Using PySCF 2.15.1 with PW91, candidates among 12 crystals that contain nitrogen are calculated one by one until one has a minimum direct gap of 4.2 eV, within 0.1 eV. Before these calculations, all structures had been relaxed using PBE. The mean atomic mass, already known, is listed for each candidate:

| candidate | structure | mean atomic mass (u) |
|---|---|---|
| WN2 | P6_3/mmc | 70.62 |
| GaN | wurtzite | 41.87 |
| Si3N4 | I-43d | 20.04 |
| AlGa5N6 | P3m1 | 38.30 |
| LiNO3 | R-3c | 13.79 |
| Si3N4 | Fd-3m | 20.04 |
| ScAlN2 | P4/mmm | 24.99 |
| ScInN2 | P4/mmm | 46.95 |
| Sc2GaN3 | P-3m1 | 33.61 |
| GeSn5N8 | Pm | 55.59 |
| Si3N4 | P6_3/m | 20.04 |
| ScAlN2 | P3m1 | 24.99 |

Earlier results for crystals that contain nitrogen show that those with a higher mean atomic mass mostly have a smaller minimum direct gap. This guides the choice. Starting with Sc2GaN3, the minimum direct gap comes out at 2.0 eV. The result lies below the target. The next candidate therefore has a lower mean atomic mass: Si3N4 (I-43d), at 20.04 u, which gives 4.2 eV. This is the crystal that was looked for, so the search stops here.